Which of 10 crystals that contain manganese has a volume per atom of 12.90 Å³, within 0.40 Å³? Runs with PBE in VASP test one candidate at a time. Each candidate's mean atomic mass is already available:

| candidate | mean atomic mass (u) |
|---|---|
| Ti5MnSn5 (Immm) | 81 |
| Mn4Fe3CoPt4 (Pmm2) | 102 |
| Y4MnFe2B6 (R-3m) | 45 |
| NdMn6Pb6 (Immm) | 132 |
| Sm2Mn4Al5Pt3 (Cmcm) | 89 |
| MnCo7 (P4/mmm) | 58 |
| Zr3MnFe8 (R3m) | 65 |
| La3YMn4Ge4 (P4mm) | 85 |
| Mn2CuSi4 (Cmcm) | 41 |
| MnNiGe (Pnma) | 62 |

Guide for the search: in earlier results for crystals that contain manganese, the volume per atom is mostly larger where the mean atomic mass is higher. Start with NdMn6Pb6. The run gives 21.50 Å³. This is too high. The next choice is MnNiGe, whose mean atomic mass is lower, at 62 u. It gives 13.02 Å³. The result is within the tolerance. This crystal is the answer. The search took two runs.